Search among films with (11-20) faces for a given ionisation energy

The question is which of 16 films with (11-20) faces reaches an ionisation energy of 8.791 eV, within 0.200 eV. Candidates are calculated one after another using HSE06 in VASP 6.6.1. Each candidate and its band gap, computed earlier:

| candidate | crystal structure | film | band gap (eV) |
|---|---|---|---|
| MgSnPbSe3(11-20) | P3m1 | 4.1 Å | 2.571 |
| CdSnO3(11-20) | R3c | 11.1 Å | 2.224 |
| GaSiO3(11-20) | P-31m | 9.4 Å | 4.766 |
| ScBN2(11-20) | P3m1 | 6.1 Å | 1.939 |
| GaCdSbSe(11-20) | R3m | 19.4 Å | 1.353 |
| ZnAlPS(11-20) | R3m | 9.6 Å | 2.591 |
| SrZn2P2(11-20) | P-3m1 | 8.1 Å | 1.919 |
| AlBN2(11-20) | R3m | 8.5 Å | 3.766 |
| MgZn2P2(11-20) | P-3m1 | 5.9 Å | 1.312 |
| MgCN2(11-20) | P6_3/mmc | 8.1 Å | 4.289 |
| In2S3(11-20) | R-3c | 6.6 Å | 1.881 |
| La2MgHfO6(11-20) | R-3 | 11.4 Å | 5.171 |
| MgS(11-20) | wurtzite | 6.0 Å | 4.284 |
| Mg2CdHgTe4(11-20) | P3m1 | 6.9 Å | 2.550 |
| SrTa2O6(11-20) | P-31m | 10.6 Å | 5.831 |
| ZrZnN2(11-20) | P3m1 | 9.8 Å | 3.299 |

In films with (11-20) faces, band gap is a useful guide, since earlier results mostly pair a larger band gap with a higher ionisation energy. The search begins with MgCN2(11-20), whose ionisation energy is 5.938 eV. Since the value is too low, La2MgHfO6(11-20) is tried next for its larger band gap of 5.171 eV. It gives 6.715 eV. That is below the target, so the next candidate should have a larger band gap: SrTa2O6(11-20), whose band gap is 5.831 eV. It gives 8.687 eV. That matches the target of 8.791 eV within the tolerance. Search done after three runs.